We look for the biaxial strain in the (0001) plane that brings the mean nearest-neighbour distance of Ti6Si2B (P-62m) to 2.4863 Å, to within 0.0010 Å, calculating with PBEsol in the unnamed plane-wave code. The settings available for the runs were -0.8, 0, +0.8 and +1.6 %, and no others.

The first run, at 0 %, gives 2.4792 Å. The value so far is too low. Since stretching a crystal usually moves its atoms apart, the next setting should lie on the side that corrects this, so we try +1.6 %, which gives 2.4913 Å. A straight line through the last two runs reaches the target at about +0.94 %. The nearest available setting is +0.8 %, which gives 2.4863 Å. Since the result now agrees with the target within the tolerance, no further runs are needed.

Below is the full list of runs from this part of the work, in chronological order.

```
strain (%)  mean nearest-neighbour distance (Å)
0                                        2.4792
1.6                                      2.4913
0.8                                      2.4863
```